I ask at which biaxial strain in the (001) plane the maximum zone-centre phonon frequency without LO shift of SiCO4 (P2) reaches 1210 cm⁻¹, within 1 cm⁻¹, and answer it with SevenNet-0 calculations in SevenNet. Calculations can be done at 0, +1.5, +3 and +4.5 % and at no other settings.

The run at 0 % comes first and gives 1220 cm⁻¹. I began at an extreme setting, and the value came out too high. That leaves the settings on a single side, and of these I take +3 % next. The result is 1215 cm⁻¹. The direction was right but the step too short. At +4.5 %, further on, the result is 1210 cm⁻¹. The result falls inside the tolerance, and I stop the search at this point.